The question here is which of 10 crystals that contain yttrium has a band gap of 1.9 eV, to within 0.1 eV. We calculate the band gap for one candidate at a time with PBE in VASP.

The table below lists the mean nearest-neighbour distance for each candidate, taken from earlier calculations.

| candidate | mean nearest-neighbour distance (Å) |
|---|---|
| Ba2YBiO6 (Fm-3m) | 2.3184 |
| KYSn2O6 (P4/mmm) | 2.1940 |
| YScGaInN4 (Pmm2) | 2.2349 |
| Y3SbC (Pm-3m) | 2.6388 |
| YAl2Ga2N5 (Cm) | 2.0365 |
| YCu (CsCl type) | 3.0159 |
| YAgO3 (P6_3cm) | 2.1063 |
| YHg (CsCl type) | 3.2275 |
| Y2SiGeO7 (Cm) | 1.7952 |
| Y2Sc3AlN6 (Pmmm) | 2.2646 |

The choice is guided by earlier results for crystals that contain yttrium, in which candidates with a larger mean nearest-neighbour distance mostly have a smaller band gap. The first candidate is YHg, and its band gap comes out as 0.0 eV. Too low, then, so we look for a smaller mean nearest-neighbour distance and pick Ba2YBiO6 (2.3184 Å). The result is 2.0 eV. This is the crystal we were looking for, so the search ends here.